The question was which of 15 crystals of space group C2/m has a volume per atom of 27.4 Å³, within 0.8 Å³. I calculated the volume per atom one candidate at a time with r2SCAN+D3(BJ) in VASP.

The mean atomic mass was already known for every candidate, as listed below.

```
candidate,mean atomic mass (u)
TaNbS4,67.02
Sb2AsO2,70.09
Sb2AsTeSe,105.00
HgSbAs,132.42
Ga2In4Se9,87.30
BiSe2,122.31
Bi2S3,102.83
InS,73.44
SnH4N2F2,20.97
WMoTeSe3,107.38
Ti2Sn3Se10,82.77
Sb2S2O,64.73
AlTe,77.29
H4C9N2O,9.76
W2TeS3,98.58
```

Earlier results for crystals of space group C2/m show that those with a higher mean atomic mass mostly have a larger volume per atom as well, so I used that to guide the choice.

I started with Bi2S3, which gave 25.8 Å³. To bring the value up, I chose WMoTeSe3, with a higher mean atomic mass of 107.38 u, and it gave 21.8 Å³. Against the rule of thumb, WMoTeSe3 took the result further from the target, which shows that the mean atomic mass isn't all that matters. Since the result was too low, I moved to a crystal with a higher mean atomic mass, HgSbAs (132.42 u), and got 27.0 Å³. Since this is within the tolerance, this crystal is the answer, found after three runs.